# A crystal with a set electronic permittivity among crystals that contain chlorine

Search over 10 crystals that contain chlorine. Target electronic permittivity: 2.913 within 0.040. Each candidate is a separate PBE+D3(BJ) calculation in the unnamed code.

The band gap of each candidate is known from earlier calculations. The table below lists them.

```
candidate        band gap (eV)
Cd3Br5Cl (Cm)            2.755
HfCl4 (C2/c)             3.842
Cd3Br2Cl4 (P-1)          2.991
HfCl4 (P2/c)             3.964
AsCl5 (P2_1/c)           1.369
La2I3Cl3 (Amm2)          1.878
CaCl2 (R-3m)             5.179
CdHgCl4 (C2/m)           2.332
YCl3 (C2/m)              4.557
ScTaCl8 (P2)             2.067
```

Among crystals that contain chlorine, a larger band gap mostly goes with a lower electronic permittivity. This is known from earlier results. The search uses it to pick candidates. Starting candidate: HfCl4 (P2/c), with 3.215. That is too high. Next comes a crystal with a larger band gap: YCl3, at 4.557 eV. It gives 2.934. This is the crystal the search was for. The search ends.